## Exercise: tuning the mean nearest-neighbour distance of Hf2TiNbO8 (P-42m) through the strain along [001] under uniaxial stress

Problem: at which strain along [001] under uniaxial stress does the mean nearest-neighbour distance of Hf2TiNbO8 (P-42m) reach 1.966 Å, within 0.001 Å? We answer this with calculations using MACE-MPA-0 in MACE. The allowed settings are -1.6, -0.8, 0, +0.8 and +1.6 %, and no others.

Start with a run at 0 %. This gives 1.971 Å.

The value so far is too high. We know that stretching a crystal usually moves its atoms apart. This tells us which side to search. The next setting is -0.8 %, and it gives 1.966 Å.

This lies within the tolerance, so we are done.